## Search among crystals that contain germanium for a target effective electron mass

Sought: a crystal among 14 crystals that contain germanium whose effective electron mass is 0.348 mₑ, within 0.020 mₑ. The effective electron mass is obtained with PBE in CP2K, for one candidate at a time. Values of the minimum direct gap from earlier calculations are given below for all candidates.

```
candidate,structure,minimum direct gap (eV)
HfSi2GeO8,Imm2,2.3
ZrHfGe2O8,P-4m2,0.9
ZrTiGe2O6,Pmm2,2.2
SiGe2SnO8,P3,2.7
Y2HfGeO7,Cm,4.3
SiGeSn2O8,C2,2.5
HfGe2SnO8,Cmmm,1.3
Na2ZnGeO4,C2/m,1.8
Si4GePbN8,Pm,1.8
Li2HgGeO4,C222_1,1.5
Rb2GeF6,P-3m1,5.6
Sc2TiGeO7,Cmc2_1,3.2
Si11Ge3,Imm2,0.5
GeSnTeS,R3m,0.5
```

The choice was guided by earlier results for crystals that contain germanium, in which the effective electron mass is mostly larger where the minimum direct gap is larger.

The calculation for the first candidate, SiGe2SnO8, yields 0.520 mₑ.

The last value lies above the target. Moving to a smaller minimum direct gap, HfSi2GeO8 (2.3 eV) is calculated, and 0.351 mₑ is obtained.

The target 0.348 mₑ is thereby met, so this crystal was taken as the one looked for.